Search among crystals that contain calcium for a specified value of the effective electron mass

An effective electron mass of 1.09 mₑ, within 0.02 mₑ, is sought among 11 crystals that contain calcium. For this purpose, the candidates are calculated individually with VASP at the mBJ level. Structural relaxation was carried out with r2SCAN before the calculations reported here. Values of band gap from earlier calculations are given below for all candidates.

```
candidate,structure,band gap (eV)
Ca3HfTi2O9,P-3m1,3.43
CaSnO3,cubic perovskite,3.35
CaAlAsO,P6_3mc,2.88
CaCdSn2O6,R3,3.73
Ca3Sn2O7,Cmcm,4.02
Ca3ZnSe4,Pm-3m,0.46
CaAu2SiS4,I222,1.79
SrCa2Ti3O9,Amm2,3.04
BaCaHf2O6,I-42m,5.57
Ca3SiS,Imma,0.98
CaCd3C4O12,P-1,5.90
```

Earlier results for crystals that contain calcium show that those with a larger band gap mostly have a larger effective electron mass. This was used to guide the choice of candidates.

The first candidate is Ca3ZnSe4, for which an effective electron mass of 0.11 mₑ is obtained.

With the result below the target, BaCaHf2O6 is selected next for its larger band gap of 5.57 eV. This yields 1.09 mₑ.

This crystal is thus the one sought, and no further candidates were calculated. In total, two runs were made.